Which of 8 films that contain molybdenum has a density of states near the Fermi level of 0.83 states/eV per atom, within 0.02 states/eV per atom? The density of states near the Fermi level is calculated for one candidate at a time, with rev-vdW-DF2 in CP2K. Earlier calculations give the mean nearest-neighbour distance of each candidate. The table lists them.

| candidate | crystal structure | film | mean nearest-neighbour distance (Å) |
|---|---|---|---|
| AlMoSi(001) | – | 8 Å, Al at the surface | 2.6013 |
| Nb2Mo3(100) | C2/m | 19.4 Å | 2.6841 |
| MoSiAs(001) | – | 8 Å, As at the surface | 2.6353 |
| MoSiGe(001) | – | 8 Å, Ge at the surface | 2.6186 |
| WMo(010) | Cmmm | 6.7 Å | 2.6800 |
| WMo2(001) | Fmmm | 6.7 Å | 2.6735 |
| MoSi2(001) | – | 8 Å, Si at the surface | 2.5723 |
| MoN(11-20) | WC type | 5.7 Å | 2.1000 |

We choose by mean nearest-neighbour distance. For films that contain molybdenum, a larger mean nearest-neighbour distance has mostly gone with a higher density of states near the Fermi level.

1. The first candidate is WMo(010). Its density of states near the Fermi level comes out as 0.92 states/eV per atom.
2. The value is too high. A smaller mean nearest-neighbour distance should help, so we try MoSi2(001) (2.5723 Å). It gives 0.52 states/eV per atom.
3. The last two results give a straight line. The target lies at a mean nearest-neighbour distance of about 2.6558 Å. Of the candidates left, WMo2(001) is closest (2.6735 Å). It gives 0.99 states/eV per atom.
4. A straight line through the last two results puts the target at a mean nearest-neighbour distance of about 2.6390 Å. Of those left, MoSiAs(001) comes nearest, with 2.6353 Å. It gives 0.83 states/eV per atom.

This crystal fits. The search stops here.